Calculations with Quantum ESPRESSO 7.5 at the PBEsol level are applied to 9 films with (100) faces, one at a time, to find a crystal whose minimum direct gap is 3.35 eV within 0.08 eV.

Previous calculations have established the mean nearest-neighbour distance for each candidate, and the table that follows gathers these results.

```json
[
  {"candidate": "LaCuSeO(100)", "crystal structure": "P4/nmm", "film": "8.0 Å", "mean nearest-neighbour distance (Å)": 2.322},
  {"candidate": "Cd2HgSe2S(100)", "crystal structure": "Imm2", "film": "8.5 Å", "mean nearest-neighbour distance (Å)": 2.544},
  {"candidate": "AlGaO3(100)", "crystal structure": "C2/m", "film": "11.7 Å", "mean nearest-neighbour distance (Å)": 1.846},
  {"candidate": "CsTlP2S6(100)", "crystal structure": "Imm2", "film": "14.2 Å", "mean nearest-neighbour distance (Å)": 2.285},
  {"candidate": "MgSiO3(100)", "crystal structure": "C2/m", "film": "20.7 Å", "mean nearest-neighbour distance (Å)": 1.775},
  {"candidate": "Cs2S3(100)", "crystal structure": "Cmc2_1", "film": "11.4 Å", "mean nearest-neighbour distance (Å)": 2.594},
  {"candidate": "NaN3(100)", "crystal structure": "C2/m", "film": "17.7 Å", "mean nearest-neighbour distance (Å)": 1.503},
  {"candidate": "SnO2(100)", "crystal structure": "P4_2/mnm", "film": "4.8 Å", "mean nearest-neighbour distance (Å)": 2.015},
  {"candidate": "TiGeO4(100)", "crystal structure": "Cmmm", "film": "12.8 Å", "mean nearest-neighbour distance (Å)": 1.852}
]
```

For films with (100) faces, earlier results show that the mean nearest-neighbour distance and the minimum direct gap mostly move in opposite directions, with a larger mean nearest-neighbour distance usually coinciding with a smaller minimum direct gap, and the search made use of this.

1. Beginning with CsTlP2S6(100), one obtains a minimum direct gap of 1.70 eV.
2. Too low a result leads next to MgSiO3(100), whose mean nearest-neighbour distance of 1.775 Å is smaller, and the calculation gives 3.35 eV.

As this result meets the target within the tolerance, this crystal is the one being looked for, and the search was complete after two runs.